Looking among 12 crystals that contain aluminium for a minimum direct gap of 3.10 eV within 0.20 eV. Minimum direct gap is calculated for one candidate at a time, with PW91 in Quantum ESPRESSO 7.5. All structures had been relaxed with PBEsol before these calculations. Candidates and their known mean atomic mass:

```
candidate	mean atomic mass (u)
HfAl2PbO6 (P4/mmm)	54
YAlGa2N4 (Pm)	39
AlBN2 (Pmc2_1)	16
AlGaInP3 (P3m1)	51
MgAlGaO4 (R3m)	26
Al2O3 (R-3c)	20
YAlN2 (C2/m)	36
YAlN2 (P3m1)	36
ScAlN2 (C2/m)	25
Al3SbAs2 (P3m1)	59
Al2GaAs3 (Imm2)	58
AlInAsP (R3m)	62
```

For crystals that contain aluminium, earlier results link a higher mean atomic mass mostly to a smaller minimum direct gap, which guides the next choice.

YAlN2 (C2/m) first: 2.08 eV.

That is too low, so the next candidate has a lower mean atomic mass: MgAlGaO4, with 26 u. It gives 3.05 eV.

This crystal lies within tolerance of the target, and the search is complete.